We look for a crystal with a density of 4.9 g/cm³, within 0.2 g/cm³, among 9 crystals of three elements. Candidates are calculated one at a time with r2SCAN+D3(BJ), using VASP. The following table gives the mean atomic mass of every candidate. These values are known beforehand.

```
candidate         mean atomic mass (u)
BiSb3S6 (Cm)                        77
NaSi2N3 (Cmc2_1)                    20
W2Se3S (R3m)                       106
Zn2In2S5 (R3m)                      58
Hf2TiTe6 (P-3m1)                   130
MgTiS3 (P4mm)                       34
AlB7Sb8 (Pmm2)                      67
Ca2PbO4 (Pbam)                      50
Pt2TeSe3 (P-3m1)                   126
```

Earlier results for crystals of three elements show that those with a higher mean atomic mass mostly have a higher density. This guides the choice of candidates.

A first calculation for Hf2TiTe6 gives a density of 7.4 g/cm³.

That is too high. A candidate with a lower mean atomic mass is needed, so BiSb3S6 (77 u) comes next and gives 5.0 g/cm³.

That value is close enough to 4.9 g/cm³, so this crystal is the one sought, found after two runs.